## Finding the pressure that gives K5Br2N (P4/mmm) the wanted density

The task is to find the pressure at which the density of K5Br2N (P4/mmm) reaches 2.19 g/cm³, within 0.02 g/cm³. We answer this with PET-OMat-S calculations in UPET. The settings we are able to run are 0, 0.5, 1 and 2 GPa, and no others.

At 0.5 GPa, our first calculation gives 2.30 g/cm³. We know that pressure raises the density. With the current value too high, that points towards 0 GPa, and the run there gives 2.20 g/cm³. That falls within the tolerance, so the search is finished.